### Searching films with (100) faces for a given ionisation energy

This search looks for a crystal with an ionisation energy of 6.3 eV, within 0.1 eV, among 10 films with (100) faces. The ionisation energy is calculated with PBE in Quantum ESPRESSO, one candidate at a time. The following table lists the mean nearest-neighbour distance of each candidate. These values come from earlier calculations.

| candidate | crystal structure | film | mean nearest-neighbour distance (Å) |
|---|---|---|---|
| SiGeO4(100) | Cmmm | 15.3 Å | 1.796 |
| BaSeO4(100) | Pnma | 9.2 Å | 1.835 |
| Ti3SO5(100) | – | 14 Å, S at the surface | 1.958 |
| Sr2ZnCdP2F2(100) | – | 8 Å, Cd at the surface | 2.430 |
| HfSiSe(100) | P4/nmm | 7.1 Å | 2.609 |
| GaInO3(100) | C2/m | 6.5 Å | 1.935 |
| Cd3Se2S(100) | I-4m2 | 8.6 Å | 2.574 |
| K4I2O(100) | I4/mmm | 13.4 Å | 2.901 |
| AlGa4P5(100) | Imm2 | 5.8 Å | 2.359 |
| AlGaO3(100) | C2/m | 5.9 Å | 1.856 |

For films with (100) faces, earlier results show a trend. Where the mean nearest-neighbour distance is larger, the ionisation energy is mostly lower. The choice of candidates follows this trend.

The search begins with AlGaO3(100), which gives an ionisation energy of 6.8 eV.

The target is lower than this result. The next choice is Ti3SO5(100), whose mean nearest-neighbour distance is larger, at 1.958 Å. It gives 6.3 eV.

Its result matches the target of 6.3 eV within the tolerance. This crystal is the one sought.